BaPd2As2 (P4/mmm): adjusting the share of As replaced by Bi to obtain a set volume per atom

The question was at which share of As replaced by Bi BaPd2As2 (P4/mmm) would have a volume per atom of 26.471 Å³, to within 0.300 Å³. Calculations with r2SCAN in VASP 6.6.1 were used to answer it. Runs were possible only at the settings 0, 25, 50, 75 and 100 %, so the calculations were limited to these values.

The search began at 100 %, with a result of 27.787 Å³.

Since the first run had been at the end of the available settings and its value was too high, the remaining candidates all lay on one side. Running 75 % next gave 26.553 Å³. This was within the tolerance of the target, so the search ended.